# Pressure and the minimum direct gap of RbPbCl3 (cubic perovskite)

For RbPbCl3 (cubic perovskite), the pressure is sought that gives a minimum direct gap of 2.25 eV to within 0.02 eV. Each setting is evaluated with HSE06@PBE in GPAW. Before these calculations, all structures had been relaxed using r2SCAN. Runs can be carried out at 0, 0.5, 1 and 2 GPa, and at no other settings.

The first run, at 0 GPa, gives 2.62 eV. Because the opening run at the extreme end of the range already produced a value above the target, the search could move in one direction only. At 1 GPa the result was 2.42 eV. According to a linear estimate from the last two runs, the target lies at about 1.85 GPa. A run at the nearest available setting, 2 GPa, gives 2.24 eV. The result is close enough to the target value of 2.25 eV, so the search ends after three runs.